Among 11 crystals that contain silicon, the aim is one with a mean nearest-neighbour distance of 2.134 Å, within 0.020 Å. Candidates are calculated one after another with PBEsol in the unnamed plane-wave code. For every candidate, the mean atomic mass is known in advance:

| candidate | mean atomic mass (u) |
|---|---|
| TiVSi4 (F222) | 35 |
| Ti6AlSiC4 (P-6m2) | 33 |
| Zr3Si (Cu3Au type) | 75 |
| Ni6SiGe2 (P-6) | 58 |
| Co2NiRuSi8 (Pmmm) | 42 |
| HfTiMo2Si8 (Pm) | 54 |
| Sr6SiSN2 (P4/mmm) | 61 |
| Si2Ge2SnC (Cm) | 55 |
| Si7C (Amm2) | 26 |
| HfRuSi (P-62m) | 103 |
| La2MnFeSi2 (P-4m2) | 74 |

For crystals that contain silicon, earlier results show a larger mean nearest-neighbour distance mostly in those with a higher mean atomic mass. The search follows this. The search begins with Zr3Si, whose mean nearest-neighbour distance is 3.010 Å. Since the value is too high, the next choice is Si7C, whose mean atomic mass is lower at 26 u. The result is 2.137 Å. This crystal is the one being sought, so the search ends after two runs.